At which biaxial strain in the (001) plane does Mg2AlAgSe4 (I-42m) attain a mean nearest-neighbour distance of 2.4708 Å, within 0.0005 Å? PBEsol calculations in the unnamed code address this. Runs are available at 0, +0.8, +1.6 and +2.4 % and at no intermediate values.

At 0 %, the initial calculation yields 2.4676 Å. Physical reasoning sets the next step: stretching a crystal usually moves its atoms apart. As the value is too low, the search continues at +1.6 % and obtains 2.4746 Å. A straight line through the last two runs reaches the target near +0.73 %. The nearest available setting, +0.8 %, gives 2.4711 Å. This value is within the tolerance, and the search stops here after three runs.

The table below collects every run reported here, ordered as carried out.

```
strain (%)  mean nearest-neighbour distance (Å)
0                                        2.4676
1.6                                      2.4746
0.8                                      2.4711
```